# Selecting from films that contain silicon by work function

The aim is to find, among 12 films that contain silicon, a crystal whose work function is 3.1 eV to within 0.1 eV. Candidates are calculated one after another using PBE in VASP 6.6.1.

The table below lists the mean nearest-neighbour distance of each candidate, taken from previous calculations.

```
candidate        crystal structure                     film  mean nearest-neighbour distance (Å)
Ta2Si(101)                  I4/mcm                    7.9 Å                                 2.59
HfMoSi(100)                   Pnma                   10.4 Å                                 2.57
CoNiSi2(100)                Pmn2_1                    6.3 Å                                 2.23
TaReSi4(100)                  C2/m                    4.0 Å                                 2.57
TaMnSi4(100)                  C2/m                   11.7 Å                                 2.48
CaLi2Si(110)                P4/mmm                    5.0 Å                                 2.70
GaMoSi(0001)                P3_212                   11.0 Å                                 2.57
PrAg2Si2(100)               I4/mmm                    4.2 Å                                 2.57
Ti4Si3Sn(001)                    –  10 Å, Sn at the surface                                 2.53
Co2NiSi6(100)                 Immm                    3.8 Å                                 2.30
Ti2NiPtSi2(010)             Pmc2_1                    7.2 Å                                 2.43
TiSi(010)                     Cmmm                   18.8 Å                                 2.64
```

In earlier results for films that contain silicon, the mean nearest-neighbour distance and the work function mostly move in opposite directions, so that a larger mean nearest-neighbour distance tends to accompany a smaller work function. This informs the choice of candidate.

The search starts with TiSi(010), and the result is 3.6 eV.

The result is too high, so a crystal with a larger mean nearest-neighbour distance is taken next: CaLi2Si(110), with a mean nearest-neighbour distance of 2.70 Å. It gives 3.1 eV.

This crystal therefore meets the requirement, and the search concludes after two runs.